Picking one of the crystals that contain aluminium by its transverse speed of sound

The question was which of 14 crystals that contain aluminium had a transverse speed of sound of 1.981 km/s, within 0.090 km/s. I calculated the transverse speed of sound for one candidate at a time with MACE-MPA-0 in MACE.

Each candidate's mean atomic mass was known in advance and is given here.

| candidate | structure | mean atomic mass (u) |
|---|---|---|
| AlGa | Aem2 | 48.4 |
| LuYAl2O6 | Imm2 | 41.4 |
| Al3Rh | Cu3Au type | 46.0 |
| Al4CuRh | C2/m | 45.7 |
| AlGaIn2O6 | R3 | 42.2 |
| AlGa3In2As3P3 | Cm | 65.3 |
| Al2SiGeO7 | Cm | 24.2 |
| Ti3Al8Mo | Amm2 | 38.0 |
| AlIn4Sb2As3 | R3m | 95.5 |
| Al2Ga3InP3N3 | P31m | 42.7 |
| Y6AlGaN8 | P3m1 | 46.4 |
| ScAl3Ga4O12 | P1 | 29.8 |
| AlGa2As3 | P3m1 | 65.2 |
| Al3In2As3P2 | Imm2 | 59.7 |

For crystals that contain aluminium, a higher mean atomic mass had mostly gone with a lower transverse speed of sound in earlier results. I chose candidates with that in mind.

The first candidate was Al2SiGeO7, and its transverse speed of sound came out as 4.600 km/s. That was too high, so I took a crystal with a higher mean atomic mass next: AlIn4Sb2As3, with a mean atomic mass of 95.5 u. It gave 1.984 km/s. With this crystal inside the tolerance, the search was complete after two runs.